Which share of Te replaced by Se sets the mean nearest-neighbour distance of GaTe (single layer) to a given value

Question: at what share of Te replaced by Se does the mean nearest-neighbour distance of GaTe (single layer) reach 2.5409 Å, within 0.0050 Å? I answered this with PBE calculations in GPAW 26.7.0. There are no runs outside 0, 33.3, 50, 83.3 and 100 %, so intermediate settings cannot be checked.

Starting at 100 % gives 2.4797 Å.

Too low at the extreme setting means the remaining settings are all on one side. The next run uses 83.3 % and returns 2.4941 Å.

From a linear estimate the target lies at about 29 %, so next is 33.3 %, the closest available. It gives 2.5442 Å.

This meets the target within the tolerance. Total: three runs.